The question is at which biaxial strain in the (100) plane the density of ZrPtS4 (C2/m) comes to 5.63 g/cm³, within 0.01 g/cm³. It is settled by PBE+D3(BJ) calculations run in VASP. The settings open to us are limited to -1.5, -0.75, 0, +0.75 and +1.5 %.

At +0.75 % the result is 5.66 g/cm³. Next run: +1.5 %, chosen because the value is too high and stretching a crystal usually lowers its density. It gives 5.61 g/cm³. The target of 5.63 g/cm³ is bracketed by +0.75 % and +1.5 %, adjacent settings whose results both fall outside the tolerance. The nearer one is +1.5 % (5.61 g/cm³). By straight-line interpolation the target would be reached at about +1.20 %.